A search through crystals of space group P4/mmm for a specific density

We have 12 crystals of space group P4/mmm and want the one whose density is 4.49 g/cm³, give or take 0.30 g/cm³. Each candidate is calculated separately with PBEsol in GPAW.

The table below gives the known mean atomic mass of each candidate.

| candidate | mean atomic mass (u) |
|---|---|
| CdPbO2 | 87.9 |
| CsAgCl2 | 77.9 |
| Ti4Nb3Al9 | 44.6 |
| NaSn | 70.8 |
| Ba2TaAlO6 | 57.9 |
| SrCaHf2O6 | 58.1 |
| HgPt | 197.8 |
| AgPb | 157.5 |
| AgRu3 | 102.8 |
| FeCo6Pt | 75.6 |
| Fe3Co2Pd | 65.3 |
| In3BrO4 | 61.0 |

Earlier results for crystals of space group P4/mmm show that those with a higher mean atomic mass mostly have a higher density. That is a useful guide when choosing the next candidate. The calculation for AgRu3, the first candidate, gives 12.06 g/cm³. The result is above the target, so I moved to a crystal with a lower mean atomic mass, namely Ba2TaAlO6 (57.9 u). That gives 7.50 g/cm³. That is too high, so the next candidate should have a lower mean atomic mass: Ti4Nb3Al9, with 44.6 u. It gives 4.63 g/cm³. So this crystal is the one, found after three runs.